A screen of films with (100) faces that contain arsenic by ionisation energy

To find a crystal with an ionisation energy of 4.783 eV, within 0.040 eV, candidates from a set of 10 films with (100) faces that contain arsenic are calculated one by one. The calculations use LDA in CP2K 2026.2. All crystal structures in this set come from an earlier relaxation with PBE. Listed below is the band gap for each candidate, known from calculations carried out earlier.

| candidate | crystal structure | film | band gap (eV) |
|---|---|---|---|
| GaInSbAs(100) | Pmm2 | 10.9 Å | 0.3 |
| In5Sb3As2(100) | I-4m2 | 9.2 Å | 0.5 |
| Al3Ga2As2P3(100) | Imm2 | 4.0 Å | 2.0 |
| In5AsP4(100) | I-4m2 | 6.4 Å | 0.5 |
| Al2In3Sb3As2(100) | Imm2 | 8.9 Å | 0.6 |
| Al2GaAs2N(100) | Imm2 | 7.6 Å | 1.3 |
| YZnAsO(100) | P4/nmm | 5.9 Å | 0.3 |
| Na3AsSe4(100) | P-42_1c | 18.6 Å | 0.5 |
| GaAlAs2(100) | C2 | 8.1 Å | 1.1 |
| Ga2In3As5(100) | I-4m2 | 4.3 Å | 1.0 |

Within films with (100) faces that contain arsenic, previous results show a link between the two properties: a larger band gap mostly means a higher ionisation energy. The next candidate is chosen with this in mind.

YZnAsO(100) is calculated first, with a result of 3.676 eV.

To bring the result up, the search picks a crystal with a larger band gap: Al2GaAs2N(100) (1.3 eV). It gives 5.290 eV.

By a linear estimate from the last two results, the target corresponds to a band gap near 1.0 eV. The closest remaining candidate is Ga2In3As5(100) (1.0 eV), which yields 5.146 eV.

The last result is too high, so a crystal with a smaller band gap is next: Al2In3Sb3As2(100), whose band gap is 0.6 eV. It gives 4.804 eV.

This is the crystal that was looked for, found after four runs.